**A screen of crystals of the CsCl type for a chosen linear thermal expansion coefficient at 300 K**

Using PBEsol in VASP 6.6.1, we calculate the linear thermal expansion coefficient at 300 K of 10 crystals of the CsCl type one by one until a value of 5.3 ×10⁻⁶/K, within 0.6 ×10⁻⁶/K, is found. Values of the shear modulus are already available for all candidates from earlier calculations and are summarized in the following table.

| candidate | shear modulus (GPa) |
|---|---|
| ScCd | 36.5 |
| BeAu | 53.8 |
| CaPd | 20.9 |
| ZnRh | 83.3 |
| GaRh | 63.6 |
| ZrRu | 85.2 |
| RbI | 7.8 |
| ScPd | 42.2 |
| CrW | 137.4 |
| SrTl | 17.6 |

Earlier results for crystals of the CsCl type show that those with a higher shear modulus mostly have a smaller linear thermal expansion coefficient at 300 K. This tendency guides the choice among the candidates.

A first calculation for CaPd yields 18.3 ×10⁻⁶/K.

The value exceeds the target, so we turn to a higher shear modulus and calculate BeAu (53.8 GPa), which yields 16.3 ×10⁻⁶/K.

Since the result is too high, the next candidate should have a higher shear modulus. We choose ZrRu, with 85.2 GPa, and obtain 6.4 ×10⁻⁶/K.

This is too high, so a crystal with a higher shear modulus comes next: CrW, whose shear modulus is 137.4 GPa. It gives 5.2 ×10⁻⁶/K.

This crystal is therefore the one that was sought, and the search ends after four runs.